The aim was to find the pressure at which the mean nearest-neighbour distance of AlInTe3 (P6_3/mmc) reached 2.8213 Å, within 0.0050 Å. This was done with PBE calculations in VASP. Only the settings 0, 2, 4 and 6 GPa were available for the runs.

At 6 GPa, the first run gave 2.7152 Å. The value so far was too low. Since pressure usually brings the atoms closer together, the next run used 4 GPa, which gave 2.7438 Å. A straight line through the last two runs reached the target at about −1.4 GPa. The nearest available setting was 0 GPa, which gave 2.8186 Å. That value was close enough to 2.8213 Å, and no further runs were made. In total the search took three runs.